A screen of crystals that contain cobalt by transverse speed of sound

To find which of 9 crystals that contain cobalt reached a transverse speed of sound of 2.410 km/s, within 0.060 km/s, candidates were calculated singly with SevenNet-l3i5 in SevenNet 0.13.0. The table gives the mean atomic mass of each candidate, known in advance.

```json
[
  {"candidate": "FeCo6RuSi8 (R3)", "mean atomic mass (u)": 45.95},
  {"candidate": "Fe3Co4Ni (P-6m2)", "mean atomic mass (u)": 57.74},
  {"candidate": "MnFe6Co (P4/mmm)", "mean atomic mass (u)": 56.12},
  {"candidate": "CoNiB2 (P2_1/m)", "mean atomic mass (u)": 34.81},
  {"candidate": "CoAs (Pnma)", "mean atomic mass (u)": 66.93},
  {"candidate": "Al6CoCu2Ag (P3m1)", "mean atomic mass (u)": 45.58},
  {"candidate": "AlCoCuIr (P3m1)", "mean atomic mass (u)": 85.42},
  {"candidate": "Co2IrSi6 (P-3m1)", "mean atomic mass (u)": 53.18},
  {"candidate": "CoSn (CsCl type)", "mean atomic mass (u)": 88.82}
]
```

Earlier results for crystals that contain cobalt showed that those with a higher mean atomic mass mostly had a lower transverse speed of sound, and this guided the choice.

First came CoNiB2, and its transverse speed of sound turned out to be 3.466 km/s.

With the result too high, the next pick was CoAs, whose mean atomic mass was higher at 66.93 u. It gave 2.451 km/s.

With that result, the search had found its crystal after two runs.